### Adjusting strain along [0001] under uniaxial stress to reach a target mean nearest-neighbour distance for Si2GeSn (P3m1)

r2SCAN calculations in VASP are used to find the strain along [0001] under uniaxial stress at which Si2GeSn (P3m1) has a mean nearest-neighbour distance of 2.478 Å, to within 0.001 Å. Only the settings 0, +0.5, +1 and +1.5 % are open for runs.

At 0 % the calculation gives 2.469 Å. The value so far is too low. Since stretching a crystal usually moves its atoms apart, the next setting is +1 %, which gives 2.478 Å. This is within the tolerance, so the search ends.